Question: which thickness of a film with (110) faces brings the minimum direct gap of Ge2N2O (Cmc2_1) to 3.57 eV, within 0.01 eV? We use HSE06@PBE calculations in GPAW 26.7.0 to find out. We did not relax the structures with the same method. The relaxation was done before, with PBEsol. Pick the setting from this list: 4.9, 9.8, 14.8 and 19.7 Å. Other values cannot be run.

We start at 4.9 Å. The result is 3.48 eV. The first run used the setting at one end of the range, and its value is too low. Only settings on one side are left. The next run uses 9.8 Å. It gives 3.49 eV. Right direction, too small a step. We continue to 14.8 Å. The result is 3.54 eV. The last step went the right way, but not far enough. We go further, to 19.7 Å. This gives 3.57 eV. We are close enough to 3.57 eV now, so we stop. In total we made four runs.